At which pressure does the maximum zone-centre phonon frequency without LO shift of LiZnAs (half-Heusler) reach 351 cm⁻¹, within 6 cm⁻¹? I answer this with PBEsol calculations in GPAW 26.7.0. The workflow only runs at a fixed set of settings, so I can choose among 0, 4, 8, 12 and 16 GPa and no other values.

The first run, at 0 GPa, gives 339 cm⁻¹. Run one was made at the extreme setting and fell short of the target. With the remaining settings all on one side, 8 GPa came next. Its result was 394 cm⁻¹. The results at 0 GPa and 8 GPa bracket the target. A run at 4 GPa, in between, gives 369 cm⁻¹. Between the neighbouring settings 0 GPa and 4 GPa the result passes 351 cm⁻¹, but it lands within the tolerance at neither. The nearest result is 339 cm⁻¹, at 0 GPa. A straight-line estimate places the target at about 1.6 GPa.